The aim is to identify, among 12 crystals of space group C2/c, one whose volume per atom equals 39.9 Å³ within 0.7 Å³. Each candidate is calculated separately in VASP 6.6.1 using PBEsol.

For all candidates, the mean atomic mass is available in advance, as shown below.

```
candidate    mean atomic mass (u)
K3Bi2                       107.1
SbSe2                        93.2
AlInS2                       51.5
ScTaO4                       48.3
CaFeSi2O6                    24.8
Li2ZrO3                      25.5
VWN2                         65.7
Na2Co3P2Cl2                  39.5
InAgO                        79.6
Cd2HgF6                      59.9
Ba2ZnO3                      64.7
YNbO4                        41.0
```

Previous results for crystals of space group C2/c suggest that the volume per atom is mostly larger when the mean atomic mass is higher, and the candidates are chosen accordingly.

1. The search begins with Ba2ZnO3, for which the calculated volume per atom is 17.0 Å³.
2. Too low. The search turns to K3Bi2, whose mean atomic mass of 107.1 u is higher, and finds 40.3 Å³.

This lies within the tolerance around the target of 39.9 Å³, so this crystal is the one sought. The search required two runs.